**Exercise: a search through crystals that contain magnesium for a chosen band gap**

Here we search for a band gap of 2.744 eV, within 0.100 eV, among 12 crystals that contain magnesium. Candidates are calculated one at a time with r2SCAN in the unnamed plane-wave code. From earlier calculations we already know the mean nearest-neighbour distance of every candidate. Here they are:

| candidate | structure | mean nearest-neighbour distance (Å) |
|---|---|---|
| MgAg2 | cubic Laves | 2.89 |
| Mg2CdHg3O6 | R3 | 2.06 |
| MgCu2GeTe4 | I-42m | 2.61 |
| MgAg3 | Cu3Au type | 2.91 |
| Mg3SeS2 | Cmcm | 2.61 |
| KMgP | P4/nmm | 2.89 |
| MgZnTe2 | P-31m | 2.92 |
| MgAl5 | C2/m | 2.83 |
| MgZnGeSnO6 | R3 | 1.95 |
| MgZrAl2O6 | P4/mmm | 1.95 |
| MgHfAl2O6 | P-3m1 | 1.89 |
| MgHfO3 | I4/mcm | 2.10 |

Among crystals that contain magnesium, earlier results show the band gap mostly falling as the mean nearest-neighbour distance rises: a larger mean nearest-neighbour distance usually means a smaller band gap. This guides the search.

Starting with Mg2CdHg3O6, we get a band gap of 0.000 eV. Since we are below the target, we move to a smaller mean nearest-neighbour distance and try MgHfAl2O6, with a mean nearest-neighbour distance of 1.89 Å. This gives 2.685 eV. This lies within the tolerance of the target, so we have found our crystal.